The aim is a crystal with a Debye temperature of 314.60 K, within 20.00 K, chosen from 14 crystals of four elements. Candidates are calculated one by one with PET-OMat-S in UPET. The table below lists the mean nearest-neighbour distance of every candidate, taken from earlier calculations.

```
candidate            mean nearest-neighbour distance (Å)
TiWSnTe6 (Cm)                                     2.7779
GaNi2Cu2Ag3 (Pmmm)                                2.6124
CuAuPd4Sn2 (Amm2)                                 2.7813
CoCu2Pt2Rh (Pmm2)                                 2.6045
Ti2NbSiC2 (P-6m2)                                 2.2407
MnCrBiP (P3m1)                                    2.4983
Mn3Co2Ni4Pt3 (P2/m)                               2.5925
MnFe4Co3Pt2 (Pm)                                  2.4813
Zr2Ta2VN5 (P-6m2)                                 2.2098
NiPd2PtSi2 (P3m1)                                 2.4167
ZnCd5Se3S3 (P3m1)                                 2.5570
CuAgAu2Sn2 (Cmcm)                                 2.7501
Sc2Fe3Ru3C2 (P-4m2)                               2.1291
Zn4TeSe2S (Pm)                                    2.4474
```

Earlier results tell me that, for crystals of four elements, the Debye temperature mostly goes down when the mean nearest-neighbour distance goes up. This guides which candidate I try next.

For Ti2NbSiC2, the first candidate, I find 694.00 K.

The result is too high. The next candidate should have a larger mean nearest-neighbour distance, so I take CuAgAu2Sn2, with 2.7501 Å, and obtain 165.77 K.

From a linear estimate based on the last two results, the target should lie near a mean nearest-neighbour distance of 2.6066 Å. The closest remaining candidate is CoCu2Pt2Rh (2.6045 Å). It gives 320.57 K.

This is near enough to 314.60 K, and I take this crystal as the one sought.